**Finding the share of Pd replaced by Au that sets the density of states near the Fermi level of Cu2AgPd3Sn2 (Pm)**

Which share of Pd replaced by Au gives Cu2AgPd3Sn2 (Pm) a density of states near the Fermi level of 0.379 states/eV per atom, within 0.004 states/eV per atom? Runs with PBE in FLEUR MaX-R8.1 are used to find it. Runs are available only at 0, 33.3, 66.7 and 100 %.

The first run, at 66.7 %, gives 0.334 states/eV per atom. This lies below the target. A single run cannot show the trend, so the next run is at 0 %. The result is 0.392 states/eV per atom. Since the target is between the results at 0 % and 66.7 %, the next run is at 33.3 %. It gives 0.370 states/eV per atom. The settings 0 % and 33.3 % are neighbours. The target of 0.379 states/eV per atom lies between their results. Neither result is within the tolerance. The closer one is 33.3 %, with 0.370 states/eV per atom. A straight line between the two results reaches the target at about 20 %.